Matching a wanted formation energy within crystals of four elements

We search 12 crystals of four elements for a formation energy of -0.784 eV/atom, within 0.100 eV/atom, calculating one candidate after another with SevenNet-0 in SevenNet 0.13.0. The mean atomic mass of each candidate is already known and listed here.

```
candidate    structure  mean atomic mass (u)
La2SnPbO6          R-3                  70.0
NaLiTa2O6         Pmm2                  48.8
Sr3Zr2HfO9        Cmmm                  51.2
TlAgGe2O6          R-3                  55.4
Al2Ga3InSb6       P3m1                  92.4
MgCdSn2O6           R3                  47.0
CsRbCu2O4         Amm2                  51.2
TiGeSn2O8         Cmm2                  40.5
AlGa4SbAs4         R3m                  72.7
TiAlCoIr          P4mm                  81.5
BaSr2Zr3O9       P-3m1                  48.7
Ti2CrWN4         P-3m1                  48.4
```

For crystals of four elements, earlier results point to a pattern: when the mean atomic mass is higher, the formation energy is mostly higher as well. We choose candidates with that in mind. Starting with BaSr2Zr3O9, we get -3.237 eV/atom. Since that is too low, we choose TiAlCoIr, with a higher mean atomic mass of 81.5 u, and obtain -0.771 eV/atom. The search stops with this crystal, since it is the one we were looking for.